The task is to find the biaxial strain in the (0001) plane at which GaIn3Se4 (P3m1) has a band gap of 1.1 eV, within 0.1 eV. The calculations use r2SCAN+D4 in VASP. The structures were relaxed with PBE+D3(BJ) before these calculations. The available settings are limited to -2, -1, 0, +1 and +2 %.

At +1 %, the first calculation gives 0.5 eV.

The value is too low. A single run gives no direction, so the next try is at −1 %. The result is 0.9 eV.

A straight line through the last two runs reaches the target near −2.0 %. The nearest available setting is −2 %, which gives 1.1 eV.

This is within the tolerance. The search ends.